Among 11 crystals that contain selenium, I searched for one with a band gap of 0.32 eV, within 0.06 eV. The calculations used LDA in FLEUR MaX-R8.1, one candidate per run. The crystal structures had been relaxed beforehand with PBEsol, a different method from the one used here. For all candidates, the mean atomic mass is known beforehand:

\begin{tabular}{lr}
\hline
candidate & mean atomic mass (u) \\
\hline
Al2SeS (Pmn2\_1) & 41.2 \\
Mg4As2Se (P-6m2) & 46.6 \\
MgSe (zinc blende) & 51.6 \\
Mg3ZnSe4 (C2/m) & 56.8 \\
AlCdSbSe (R3m) & 85.0 \\
ZrZnAg2Se4 (I-42m) & 86.0 \\
BaZrSeO2 (P4/mmm) & 67.9 \\
PbSe (Cmcm) & 143.1 \\
MgCdSe2 (P3m1) & 73.7 \\
MgCd2Se3 (I-4m2) & 81.0 \\
Cd5Te3Se2 (I-4m2) & 110.3 \\
\hline
\end{tabular}

Earlier results tell us something about crystals that contain selenium. When the mean atomic mass is higher, the band gap is mostly smaller. I relied on that.

1. The first candidate is Al2SeS. Its band gap comes out as 1.66 eV.
2. The value is too high. Next came AlCdSbSe, with a higher mean atomic mass of 85.0 u. That gives 0.27 eV.

This is the one. The search among the crystals stops here.